Calculations in MACE with MACE-MPA-0 give the shear modulus of one candidate at a time. The search covers 13 crystals of space group F-43m that contain lead. The target is 25 GPa, within 2 GPa.

Below is the volume per atom of each candidate, taken from earlier calculations.

\begin{tabular}{lr}
\hline
candidate & volume per atom (Å³) \\
\hline
TiNi4PbO8 & 11.335 \\
SiPb6O8 & 21.048 \\
CrCoCuPb & 15.269 \\
LaNbAlPbO6 & 12.438 \\
MgAl4PbO8 & 11.015 \\
GeSnPb8C6 & 22.907 \\
Mg4SiPbO8 & 11.144 \\
KBaNbPbO6 & 14.976 \\
BaPbSO6 & 16.764 \\
Au4PbBi & 22.447 \\
MnCoCuPb & 15.153 \\
BaSrTiPbO6 & 14.252 \\
BaTaAlPbO6 & 12.806 \\
\hline
\end{tabular}

Earlier results for crystals of space group F-43m that contain lead show a trend. Those with a larger volume per atom mostly have a lower shear modulus. This guides the choice. Candidate one is Mg4SiPbO8. Its calculated shear modulus is 72 GPa. That is too high. So a crystal with a larger volume per atom comes next: BaPbSO6, whose volume per atom is 16.764 Å³. It gives 14 GPa. A straight line through the last two results puts the target at a volume per atom of about 15.698 Å³. Of those left, CrCoCuPb comes nearest, at 15.269 Å³. It gives 19 GPa. By a straight line through the last two points, the target needs a volume per atom near 13.475 Å³. BaTaAlPbO6 is closest, at 12.806 Å³, and gives 88 GPa. Linear estimate: volume per atom near 15.055 Å³. Of the remaining crystals, KBaNbPbO6 is closest (14.976 Å³). The calculation gives 73 GPa. Too high. We move to a larger volume per atom and pick MnCoCuPb (15.153 Å³). The result is 24 GPa. This is within the tolerance. It is the crystal we were looking for.